The minimum direct gap of H5C9SClO (P-1) as a function of pressure

We ask at which pressure the minimum direct gap of H5C9SClO (P-1) reaches 1.116 eV, within 0.008 eV, and answer with LDA calculations in CP2K. A relaxation with r2SCAN+D3(BJ) precedes these calculations and fixes the structures. Runs are available at 0, 1.5, 3 and 4.5 GPa and at no other setting.

We start at 0 GPa and obtain 1.251 eV.

With the first run at an end setting already too high, the search continues in the one direction left open. It tries 1.5 GPa and obtains 1.165 eV.

A straight line through the two latest points meets the target near 2.4 GPa. At 3 GPa, the closest available setting, we obtain 1.116 eV.

With this the search reaches 1.116 eV within the tolerance and stops.